Using GPAW 26.7.0 with PBEsol, runs for Ti (hcp) at different values of biaxial strain in the (0001) plane are made until the Fermi velocity comes within 0.005 ×10⁵ m/s of 2.721 ×10⁵ m/s. Of all possible settings, only 0, +0.8, +1.6 and +2.4 % can be used in a run.

Run 1, at +2.4 %, comes out at 2.669 ×10⁵ m/s.

With the starting run at the edge of the range and its value too low, all remaining candidates lie on one side. Result for +0.8 %: 2.750 ×10⁵ m/s.

The target should fall at about +1.37 %, going by a straight line through the last two runs. +1.6 % is the nearest available choice and gives 2.718 ×10⁵ m/s.

Close enough to 2.721 ×10⁵ m/s. Done after three runs.